Here we look for the biaxial strain in the (001) plane at which the density of K2Li3GaO4 (P2_1/c) equals 3.05 g/cm³, within 0.01 g/cm³, based on PBE calculations in VASP. Runs are available only at the following settings: -1.6, -0.8, 0, +0.8 and +1.6 %.

The first run, at 0 %, gives 3.02 g/cm³. So far the result is too low. It is known that stretching a crystal usually lowers its density, which points the search toward -0.8 %. That run gives 3.05 g/cm³. The result lies within the tolerance, and the search is finished.